Using SevenNet-l3i5+D3(BJ) in SevenNet 0.13.0, I searched for the share of O replaced by N that gives Si3SnO8 (Cmmm) a lattice parameter b of 6.251 Å, within 0.004 Å. My calculations cover 0, 3.12, 6.25 and 12.5 % and nothing else.

At 12.5 %, the first result is 6.288 Å. At the extreme setting used first, the computed value is too high. The remaining settings lie on a single side, and 3.12 % is taken next. It gives 6.225 Å. From a straight line through the last two points, the target should lie at about 7.0 %. The closest setting I can use is 6.25 %, and it gives 6.249 Å. This is within the tolerance, so I stopped after three runs.

All runs mentioned so far are summarized below, in the order they were done.

```
share replaced (%)	b (Å)
12.5	6.288
3.12	6.225
6.25	6.249
```